# Finding the pressure at which TiNiSn (half-Heusler) reaches the wanted volume per atom

Using MACE-MPA-0 in MACE 0.3.16, we search for the pressure at which the volume per atom of TiNiSn (half-Heusler) equals 16.943 Å³ within 0.040 Å³. Calculations can be run at 0, 2.5, 5 and 7.5 GPa and at no other settings.

We start at 2.5 GPa and obtain 17.222 Å³. It is known that pressure lowers the volume per atom. With the value too high, the next setting is 7.5 GPa, and it gives 16.669 Å³.

A linear estimate from the last two runs puts the target near 5.0 GPa. We run at 5 GPa, the closest available setting, and get 16.932 Å³. That lies within tolerance of the target of 16.943 Å³. The search ends after three runs.